### Maximum zone-centre phonon frequency without LO shift among crystals of two elements

The target is a maximum zone-centre phonon frequency without LO shift of 327.2 cm⁻¹, within 7.0 cm⁻¹. The candidates are 8 crystals of two elements. They are calculated one after the other with HSEsol in the unnamed plane-wave code. We start from earlier calculations of the mean nearest-neighbour distance. The table gives it for every candidate.

```
candidate           mean nearest-neighbour distance (Å)
IrMo (Pmma)                                      2.6838
NbS (NiAs type)                                  2.4895
ZrCo (CsCl type)                                 2.7759
MoSi2 (Cmcm)                                     2.5539
Co3Pt (Cu3Au type)                               2.5817
Fe3Pt (Cu3Au type)                               2.6457
CoSi (CsCl type)                                 2.3706
Hf2N (CdI2 type)                                 2.2412
```

Earlier work on crystals of two elements links mean nearest-neighbour distance to maximum zone-centre phonon frequency without LO shift. A larger mean nearest-neighbour distance mostly comes with a lower maximum zone-centre phonon frequency without LO shift. The choice of candidates follows this.

For the first candidate, MoSi2, the maximum zone-centre phonon frequency without LO shift is 382.9 cm⁻¹.

This is too high. The next candidate should have a larger mean nearest-neighbour distance. Fe3Pt, at 2.6457 Å, gives 262.9 cm⁻¹.

A linear estimate from the last two results points to a mean nearest-neighbour distance of about 2.5965 Å. The closest candidate left is Co3Pt, with 2.5817 Å. Its result is 264.7 cm⁻¹.

The range from 2.5539 Å to 2.5817 Å is where the wanted mean nearest-neighbour distance should lie. That range follows from the results so far and the rule that guided the search. It contains no untried candidate. The closest result was 382.9 cm⁻¹, for MoSi2. The search ends here without a match.